### Films with (001) faces that contain oxygen screened by work function

We search 9 films with (001) faces that contain oxygen for a crystal whose work function is 2.98 eV to within 0.20 eV. Each candidate is calculated separately with r2SCAN, using the unnamed plane-wave code.

From earlier calculations we already know the mean nearest-neighbour distance of every candidate, as the following table shows.

| candidate | crystal structure | film | mean nearest-neighbour distance (Å) |
|---|---|---|---|
| Zr3HfO8(001) | Immm | 3.5 Å | 2.0503 |
| TiIr2WO8(001) | Immm | 9.8 Å | 1.9367 |
| IrO2(001) | Pa-3 | 7.3 Å | 1.9376 |
| CsSeO4(001) | I4_1/amd | 10.9 Å | 1.8894 |
| HfNbO4(001) | I4_1/a | 10.4 Å | 1.9818 |
| Nb4O5(001) | P4_2/nmc | 9.6 Å | 2.0540 |
| Sr2CuO3(001) | Immm | 6.3 Å | 2.1421 |
| IrWO4(001) | P2_1/c | 5.2 Å | 1.8738 |
| Ba2IrO4(001) | I4/mmm | 6.5 Å | 2.2398 |

We can use a trend from earlier results for films with (001) faces that contain oxygen: those with a larger mean nearest-neighbour distance mostly show a smaller work function.

First, IrWO4(001) is calculated, with a result of 5.96 eV.

Because the last result is too high, the next choice is Nb4O5(001), a crystal with a larger mean nearest-neighbour distance (2.0540 Å). It gives 4.19 eV.

We next take Sr2CuO3(001), whose mean nearest-neighbour distance of 2.1421 Å is closest to the linear estimate of 2.1772 Å from the last two results. It gives 1.95 eV.

After three runs, we stop the search without having found the crystal we were looking for. The rule we followed, together with the values obtained so far, places the wanted mean nearest-neighbour distance between 2.0540 Å and 2.1421 Å. No candidate left on the list lies in that interval. The nearest value we obtained was 1.95 eV, for Sr2CuO3(001).